## How to screen crystals of three elements for a target Debye temperature

Here we look for a crystal with a Debye temperature of 237.93 K, within 20.00 K, among 16 crystals of three elements. One candidate at a time is calculated with AM05 using VASP 6.6.1.

Here is the volume per atom of every candidate, taken from earlier calculations:

```
candidate                  volume per atom (Å³)
Al3SbAs2 (I-4m2)                           25.0
Sr2SiO4 (I4/mmm)                           12.0
HfPdGe (half-Heusler)                      18.5
NaHO (P2_1/m)                              10.9
La3ZrO (Pm-3m)                             25.1
BaZrO3 (cubic perovskite)                  14.8
ThNiSn (half-Heusler)                      22.8
B3PN2 (Imm2)                                7.6
BaTiO3 (cubic perovskite)                  12.7
Zn2NiCu (Pmmm)                             11.9
AlGa2Sb3 (I-4m2)                           29.0
NaHO (Cmcm)                                10.9
HfPN3 (Amm2)                               14.2
Cd2SeS (P-4m2)                             26.7
KLi2Sb (Heusler)                           23.0
Hg2SeS (P-4m2)                             27.5
```

Since earlier results for crystals of three elements show that a larger volume per atom mostly comes with a lower Debye temperature, the volume per atom gives us a hint about where to look.

We begin with Zn2NiCu. Its calculated Debye temperature is 348.92 K.

Because the result is too high, we choose BaZrO3, whose volume per atom of 14.8 Å³ is larger. Its result is 533.67 K.

This time the rule of thumb did not hold: BaZrO3 took us further from the target. Clearly the volume per atom is not the only factor, so we go on. Because the result is too high, we choose ThNiSn, whose volume per atom of 22.8 Å³ is larger. Its result is 269.93 K.

Next, we draw a straight line through the last two results. It meets the target near a volume per atom of 23.8 Å³, so we take KLi2Sb, the closest remaining candidate at 23.0 Å³, and get 254.80 K.

This is the crystal we were looking for, so the search is finished.